# Adjusting strain along [001] under uniaxial stress to reach a target density in ScInCu2O4 (C2/m)

Target for this search: a density of 5.51 g/cm³ for ScInCu2O4 (C2/m), within 0.01 g/cm³, set by choosing the strain along [001] under uniaxial stress. The runs are done with PBEsol in GPAW. Runs are possible only at the following settings: 0, +1, +2 and +3 %.

The first run, at 0 %, gives 5.53 g/cm³. So far the result is too high. It is known that stretching a crystal usually lowers its density. Following this, the search moves to +1 % and obtains 5.51 g/cm³. With this result inside the tolerance, no further runs are needed.